### Selecting from crystals that contain lithium by minimum direct gap

Using VASP with rSCAN, we calculate the minimum direct gap of 10 crystals that contain lithium, one at a time, until one reaches 2.1 eV within 0.2 eV. The crystal structures were relaxed beforehand with r2SCAN. Each candidate's mean atomic mass is already available, as shown below.

```
candidate    structure  mean atomic mass (u)
Li7TaAs4          C2/c                  44.1
Li7VAs4           C2/c                  33.3
CsLiS         P6_3/mmc                  57.3
LiScO2        P4_12_12                  21.0
LiCu7O4           C2/m                  43.0
Li6AsPO8           P23                  17.2
Li7NbAs4          C2/c                  36.8
Li3TaO4         Pmn2_1                  33.2
KLiNb2O6            C2                  32.8
NaLiSn4Cl10       I422                  53.7
```

Since earlier results for crystals that contain lithium mostly pair a higher mean atomic mass with a smaller minimum direct gap, we choose candidates accordingly.

The first candidate is KLiNb2O6, with a minimum direct gap of 4.0 eV.

The result is above the target. Next is Li7TaAs4, with a higher mean atomic mass of 44.1 u, giving 2.0 eV.

This is the crystal we were after, which completes the search.